Calculations with PBE, performed in GPAW 26.7.0, are used to determine the shear strain between [110] and [001] at which RbCu4S3 (P4/mmm) attains a mean nearest-neighbour distance of 2.477 Å, within 0.001 Å. The admissible settings for a run are limited to 0, +1.8, +3.6 and +5.4 %.

A first calculation at 0 % gives a value of 2.484 Å.

At the limit of the range the value obtained was higher than required. The search therefore moves inward to +3.6 %, for which the calculation gives 2.470 Å.

Drawing a straight line through the two latest results gives about +1.8 % for the target. The run is made at +1.8 %, the nearest available setting, and yields 2.477 Å.

This satisfies the tolerance. In total the search comprised three runs.